Target: a minimum direct gap of 1.53 eV, within 0.10 eV. Candidates: 12 crystals of space group Pm-3m that contain chlorine. Method: PBEsol in VASP, one calculation per candidate. From previous calculations, the volume per atom of every candidate is known. The table lists them.

| candidate | volume per atom (Å³) |
|---|---|
| Ca3PCl3 | 25.4 |
| Ca3NCl3 | 21.6 |
| Na4Br3Cl | 24.9 |
| Li4Br3Cl | 19.0 |
| Mg3PCl3 | 19.9 |
| Na3ClO | 18.0 |
| Li3ClO | 11.3 |
| Mg3NCl3 | 16.5 |
| Ca3SbCl3 | 29.2 |
| Ca3AsCl3 | 26.3 |
| Sr3SbCl3 | 34.3 |
| Sr3AsCl3 | 31.2 |

In earlier results for crystals of space group Pm-3m that contain chlorine, a smaller minimum direct gap mostly came with a larger volume per atom, so the volume per atom serves as a guide.

The search opens with Li4Br3Cl, and the result is 5.25 eV.

Too high, so the next pick has a larger volume per atom. That is Sr3SbCl3, at 34.3 Å³, and it comes out at 1.50 eV.

After two runs, the answer is Sr3SbCl3, whose result of 1.50 eV meets the target of 1.53 eV.